# Finding the biaxial strain in the (0001) plane at which GaInP2 (P3m1) reaches a target band gap

The question for GaInP2 (P3m1) is this: at which biaxial strain in the (0001) plane does its band gap come to 0.172 eV, within 0.020 eV? Calculations with WC in GPAW will tell us. The starting point for these calculations was a set of structures already relaxed with HSE06. Here the choice is limited: a run can be performed at -3, -1.5, 0, +1.5 and +3 %, and at no other setting.

Our first run is made at 0 % and returns 0.464 eV. This is too high, and a single run does not tell us which way to move, so we make a second run at +1.5 %. It gives 0.298 eV.

A linear estimate from the last two runs places the target near +2.6 %. The nearest setting we can use is +3 %, and there the calculation gives 0.172 eV. Since this is within the tolerance of the target, the search ends at this point.